**Search among iron-doped crystals for a wanted change in volume per atom**

Aim: among 9 iron-doped crystals, find one with a change in volume per atom of -0.47 %, within 0.04 %. Candidates are calculated one by one with PET-OMat-S in UPET 0.3.1. Candidates and their distance to the site's neighbours from prior calculations:

```
candidate	crystal structure	defect	mean distance to neighbours (Å)
Ta2VB6	R-3m	Fe-doped, cell of 36 atoms	2.405
MgZn2O3	I-4m2	Fe-doped, −2.4% biaxial strain in the (001) plane, cell of 54 atoms	1.965
Ag	fcc	Fe-doped, cell of 27 atoms	2.895
LiTaO3	R3c	Fe-doped, cell of 40 atoms	2.183
AgPt3	Cu3Au type	Fe-doped, cell of 32 atoms	2.766
GaIn3As4	R3m	Fe-doped, cell of 32 atoms	2.473
PdPt3Si4	Pm	Fe-doped, cell of 32 atoms	2.591
Al3PN2	P3m1	Fe-doped, cell of 36 atoms	2.090
CrRh3	Cu3Au type	Fe-doped, cell of 32 atoms	2.675
```

Among iron-doped crystals, those with a larger distance to the site's neighbours have mostly had a smaller change in volume per atom in earlier results. The choice follows this trend. Starting with Fe-doped MgZn2O3, the change in volume per atom comes out as 0.08 %. The result is too high. The next candidate is Fe-doped LiTaO3, with a larger distance to the site's neighbours of 2.183 Å. It gives 0.68 %. Fe-doped LiTaO3 does not follow the rule of thumb: its result is further from the target. Other factors besides the distance to the site's neighbours play a part. A larger distance to the site's neighbours should lower the result. Candidate Fe-doped CrRh3 (2.675 Å) gives -0.46 %. That matches the target within tolerance. The search ends with this crystal.